Runs with PBEsol in VASP are used to find the pressure at which the band gap of KScTi2O6 (I-42m) equals 2.20 eV within 0.01 eV. Calculations are available only at the following settings: 0, 3, 6 and 12 GPa.

At 0 GPa, the result is 2.03 eV. The opening run took the outermost setting and fell short of the target. This leaves a single direction open. Moving to 6 GPa gives 2.12 eV. Drawing a straight line through the last two results puts the target near 11.3 GPa. At the nearest setting, 12 GPa, the result is 2.20 eV. The result is close enough to the target of 2.20 eV, and the search stops here.

The following table summarises each of these runs in the order in which they were made.

| pressure (GPa) | band gap (eV) |
|---|---|
| 0 | 2.03 |
| 6 | 2.12 |
| 12 | 2.20 |